For TaCd3 (Cu3Au type), the biaxial strain in the (001) plane is changed until the volume per atom is 19.75 Å³, within 0.02 Å³. All runs are done with PBE in CP2K 2026.2. Only the values -1, -0.5, 0, +0.5 and +1 % can be sampled in the calculations.

The starting point is 0 %. It gives 19.94 Å³. The last value was too high. It is known that stretching a crystal usually gives it more volume. This points to −0.5 % as the next setting. The run gave 19.85 Å³. The last two runs, joined by a straight line, point to about −1.06 %. At −1 %, the nearest available setting, the result is 19.75 Å³. This meets the target of 19.75 Å³ within the tolerance. The search ends.

Below is the full list of runs, in the order in which they were made.

```
strain (%)  volume per atom (Å³)
0                          19.94
−0.5                       19.85
−1                         19.75
```